Which of the crystals of space group P3m1 has the wanted shear modulus

We search 10 crystals of space group P3m1 for one with a shear modulus of 43 GPa. A deviation of up to 1 GPa is accepted. Each candidate is calculated in turn with PET-OMat-S+D3(BJ) in UPET 0.3.1. The following table lists the volume per atom of the candidates. Each value is taken from earlier calculations.

| candidate | volume per atom (Å³) |
|---|---|
| MgZnCd2Te4 | 32.60 |
| Ga4In4Se5S3 | 25.73 |
| Bi2TeSe | 31.49 |
| Cd3HgSeS3 | 26.23 |
| SrGaGeH | 18.70 |
| MgZn2CdSe4 | 24.93 |
| Al2InP3 | 21.89 |
| Zn4Te3Se | 26.83 |
| Ga8Te4SeS3 | 26.05 |
| Bi3Te2Se | 32.40 |

We use a rule from earlier results for crystals of space group P3m1. In these crystals, the shear modulus mostly falls as the volume per atom rises. So a larger volume per atom points to a lower shear modulus. First, MgZn2CdSe4 is calculated. Its shear modulus is 19 GPa. The value is too low. We therefore choose a crystal with a smaller volume per atom. That crystal is SrGaGeH, with 18.70 Å³. It gives 43 GPa. The value meets the target of 43 GPa. The search ends with this crystal.